Search for PbS (rock salt): at what biaxial strain in the (001) plane is the band gap equal to 0.545 eV, within 0.006 eV? Each run is a PBE calculation in VASP 6.6.1. Runs are available only at -1, -0.5, 0, +0.5 and +1 %.

At -1 %, the first run gives 0.434 eV. Since the first value was too low and came from an end setting, the search can only move one way. It moves to -0.5 %, which gives 0.467 eV.

A straight line through the two latest runs meets the target at about +0.68 %. At +0.5 %, the nearest setting, the run gives 0.523 eV. A straight line through the last two runs reaches the target at about +0.89 %. The nearest setting available is +1 %. It gives 0.547 eV. This meets the target of 0.545 eV. No further runs.